Among 12 crystals of three elements, one with a minimum direct gap of 2.39 eV is sought. The tolerance is 0.09 eV. Candidates are calculated one after another with AM05 in VASP 6.6.1. Earlier calculations give the mean nearest-neighbour distance for every candidate. They are listed below.

\begin{tabular}{lrr}
\hline
candidate & structure & mean nearest-neighbour distance (Å) \\
\hline
BaZnSe2 & P3m1 & 2.622 \\
CaGeN2 & R-3m & 1.901 \\
Al3AsP2 & P3m1 & 2.384 \\
Cd2SeS & P-4m2 & 2.570 \\
PbZrO3 & cubic perovskite & 2.242 \\
NaInO2 & R-3m & 2.272 \\
GeAsO3 & Fm-3m & 2.038 \\
Y3GaN4 & R-3m & 2.336 \\
AlGa2Sb3 & I-4m2 & 2.659 \\
KNbO3 & R3m & 2.065 \\
Ge2CO6 & C222 & 1.552 \\
AlBN2 & P3m1 & 1.641 \\
\hline
\end{tabular}

For crystals of three elements, earlier results link mean nearest-neighbour distance and minimum direct gap. A higher value of one mostly comes with a lower value of the other. The choice of candidates follows this. The search starts with BaZnSe2. The result is 1.07 eV. The value is below the target. The next candidate should have a smaller mean nearest-neighbour distance. NaInO2 has 2.272 Å, and it gives 2.13 eV. A straight line through the last two results puts the target at a mean nearest-neighbour distance of about 2.186 Å. Among the remaining candidates, PbZrO3 comes nearest, at 2.242 Å. It gives 2.41 eV. The target of 2.39 eV is reached within the tolerance. This crystal is the answer, found after three runs.